For TiTaMo6 (P4/mmm), the pressure that gives a lattice parameter c of 6.344 Å within 0.003 Å is determined with PBE, using VASP. The available settings are limited to 0, 1.5, 3 and 6 GPa.

The first run, at 0 GPa, gives 6.356 Å. Because pressure usually shortens the lattice parameters, and the value so far is too high, the search was moved to 3 GPa. A value of 6.329 Å was found. By linear estimate, the target should be reached at about 1.3 GPa. The next run is therefore made at 1.5 GPa, which gives 6.343 Å. The target of 6.344 Å is thereby met within the tolerance. No further runs are needed.

All runs described above are listed below in the order in which they were made.

| pressure (GPa) | c (Å) |
|---|---|
| 0 | 6.356 |
| 3 | 6.329 |
| 1.5 | 6.343 |